At which pressure does the volume per atom of TaNbSe5 (Cmcm) reach 38.5 Å³, within 0.1 Å³? r2SCAN calculations in VASP answer this. Calculations are available only at 0, 1, 2 and 3 GPa.

A first calculation at 0 GPa returns 39.4 Å³.

The current value is too high, and pressure lowers the volume per atom. This points to 2 GPa as the next setting. It gives 37.7 Å³.

A straight line through the two latest results meets the target near 1.1 GPa, so the next run uses 1 GPa and gives 38.6 Å³.

The result lies close enough to 38.5 Å³, within the tolerance, and the search is complete.